# Maximum zone-centre phonon frequency without LO shift of Ba2HfTiO6 (P4mm) as a function of biaxial strain in the (001) plane

For Ba2HfTiO6 (P4mm), the biaxial strain in the (001) plane is varied until the maximum zone-centre phonon frequency without LO shift lies within 8 cm⁻¹ of 727 cm⁻¹. The maximum zone-centre phonon frequency without LO shift at each setting is calculated with PBEsol in VASP 6.6.1. Runs are available only at -2.4, -1.2, 0, +1.2 and +2.4 %.

The first run, at 0 %, gives 763 cm⁻¹.

The result is above the target. To learn the direction, a run at +2.4 % follows, which gives 686 cm⁻¹.

A linear estimate from the last two runs puts the target near +1.1 %. The closest setting available is +1.2 %, and it yields 726 cm⁻¹.

The value falls inside the tolerance, and the search ends here.